Among 13 crystals that contain tantalum, one with a transverse speed of sound of 2.4 km/s (tolerance 0.1 km/s) is sought. The transverse speed of sound is calculated candidate by candidate using PBE in VASP 6.6.1. For reference, the table below lists the mean nearest-neighbour distance of every candidate from previous calculations.

```
candidate  structure  mean nearest-neighbour distance (Å)
TaCoRhRu        Pmmm                               2.6849
TaMnAlCo       F-43m                               2.5721
TaNbB2O8       I-4m2                               1.5772
Ta2Mo           Fmmm                               2.7387
ZrTaGe2         Pmmm                               2.7142
Ba2TaBiO6      Fm-3m                               2.2526
ZrTaSi2         Pmmm                               2.6686
Ti2TaB6         R-3m                               1.9724
HfTa2C3        P-3m1                               2.2558
YTaSi2O8       I-4m2                               1.7320
Ba2TaAlO6     P4/mmm                               2.1535
Ta2VOs       Heusler                               2.7436
Ta2Zn2O7       Fd-3m                               2.0405
```

The choice is guided by earlier results for crystals that contain tantalum: in these, the transverse speed of sound is mostly lower where the mean nearest-neighbour distance is larger.

1. The first candidate is Ta2Mo, with a transverse speed of sound of 2.2 km/s.
2. The value is below the target. The next candidate has a smaller mean nearest-neighbour distance: ZrTaSi2, at 2.6686 Å, which gives 2.9 km/s.
3. A straight line through the last two results puts the target at a mean nearest-neighbour distance of about 2.7187 Å. Of the candidates left, ZrTaGe2 comes nearest (2.7142 Å), and it gives 2.5 km/s.

This is the crystal being sought, so the search ends here.